# Among crystals that contain lanthanum: a crystal with a target longitudinal speed of sound

A longitudinal speed of sound of 5.79 km/s is wanted, within 0.10 km/s. The candidates are 14 crystals that contain lanthanum. Each is calculated in turn, with PBEsol in Quantum ESPRESSO. Values of volume per atom from earlier calculations are available for all candidates. They are shown here.

| candidate | volume per atom (Å³) |
|---|---|
| LaRu3B2 (P6/mmm) | 13.300 |
| SrLaCu4Si4 (Cmmm) | 16.636 |
| LaSnPb2 (P4/mmm) | 28.206 |
| LaIr2Si2 (I4/mmm) | 17.235 |
| LaAl3Ag2 (P6/mmm) | 19.366 |
| KLaO2 (R-3m) | 18.203 |
| La2AsP (P4/mmm) | 27.633 |
| LaYRu4Si4 (Cmmm) | 16.777 |
| La2SeO2 (P-3m1) | 20.165 |
| La2SbP (P4/mmm) | 30.266 |
| LaTl3 (Cu3Au type) | 27.426 |
| LaI3 (P6_3/m) | 37.981 |
| La4As3P (Pm-3m) | 28.094 |
| La4P3Se (Pm-3m) | 26.791 |

The choice is guided by earlier results for crystals that contain lanthanum. In these, a larger volume per atom mostly went with a lower longitudinal speed of sound. The search begins with KLaO2. It gives 5.06 km/s. The value is too low. The next candidate, LaRu3B2, has a smaller volume per atom (13.300 Å³). For it, 6.18 km/s is obtained. From a straight line through the last two results, about 15.007 Å³ is expected for the volume per atom. SrLaCu4Si4 is nearest among those left, with 16.636 Å³. It gives 5.78 km/s. This crystal meets the requirement. The search is finished after three runs.